## Density among crystals that contain antimony

The candidates are 11 crystals that contain antimony. The goal is a density of 3.86 g/cm³, within 0.09 g/cm³. We calculate the density of one candidate after another, with vdW-DF-cx in SIESTA. The candidates and their known mean atomic mass are listed here.

| candidate | structure | mean atomic mass (u) |
|---|---|---|
| Ga3In2Sb5 | I-4m2 | 105 |
| NbSbCl | P3m1 | 83 |
| AlIn2TlSb4 | P-4m2 | 119 |
| YBi2SbS6 | Cm | 82 |
| AgSbCl4 | C2/m | 62 |
| Al2In2SbP3 | Amm2 | 62 |
| GaIn4Sb4As | R3m | 109 |
| GaInSbAs | Cm | 95 |
| Ga2In4Sb2AsP3 | Cm | 84 |
| GaInSbP | Cm | 84 |
| BiSbTe | P3m1 | 153 |

Earlier results for crystals that contain antimony show that a higher mean atomic mass mostly goes with a higher density. We use this to choose. GaInSbP is calculated first. Its density is 5.04 g/cm³. Too high. Next is AgSbCl4, whose mean atomic mass is lower (62 u). The result is 3.81 g/cm³. This crystal fits. The search stops here.